This entry determines, by calculations with PBEsol in VASP, the share of Sn replaced by C that brings the volume per atom of Si2Sn (Cm) to 18.15 Å³ within 0.60 Å³. Results can be obtained at 0, 25, 50, 75 and 100 % and at no other setting.

At 100 %, the starting point, the result is 13.34 Å³.

The search began at the end of the range. That first value was too low. So the remaining settings all lie on one side. Next comes 75 %, which gives 15.51 Å³.

A straight line through the last two runs reaches the target at about 45 %. The nearest available setting, 50 %, gives 18.04 Å³.

The result meets the target within the tolerance, and the search stops here, after three runs.